# Screening crystals of space group P-4m2 for a target mean nearest-neighbour distance

The study searches 10 crystals of space group P-4m2 for one with a mean nearest-neighbour distance of 1.905 Å, within 0.030 Å. We compute the mean nearest-neighbour distance for one candidate after another, using PET-OMat-S in UPET. The table lists the mean atomic mass of each candidate, which is already known.

\begin{tabular}{lr}
\hline
candidate & mean atomic mass (u) \\
\hline
NbAlO4 & 30.6 \\
ZrSnS4 & 56.4 \\
La3V3Tl2C2 & 100.2 \\
MnCoPd3Pt3 & 127.3 \\
ZrSn3O8 & 47.9 \\
Sr3Zr3In2N2 & 79.4 \\
InBSb2 & 92.3 \\
Na2InCuP2 & 47.7 \\
Al3CuAs2Te2 & 68.7 \\
In2SbAs & 106.6 \\
\hline
\end{tabular}

Earlier work on crystals of space group P-4m2 shows the mean nearest-neighbour distance mostly rising together with the mean atomic mass, so candidates with a higher mean atomic mass are expected to have a larger mean nearest-neighbour distance.

We begin with La3V3Tl2C2, which gives 2.464 Å.

The result exceeds the target. We therefore pick NbAlO4, whose mean atomic mass is lower at 30.6 u, and obtain 1.919 Å.

With this result the search finds its crystal and stops after two runs.